## Determination of the pressure required for a given lattice parameter c of Si6GeSn (P-42m)

This section determines, by calculation with PBE in VASP, the pressure that gives Si6GeSn (P-42m) a lattice parameter c of 5.615 Å to within 0.002 Å. At settings other than 0, 0.5, 1, 1.5 and 2 GPa, no runs could be done.

Starting at 0 GPa, one obtains 5.651 Å. It is known that pressure usually shortens the lattice parameters. With the current value too high, the search therefore moves to 1 GPa, where the result is 5.626 Å.

A linear estimate from the last two results places the target near 1.44 GPa. The run is made at 1.5 GPa, the closest available setting, and yields 5.614 Å. The result therefore agrees with the target of 5.615 Å within the tolerance, and no further run is needed.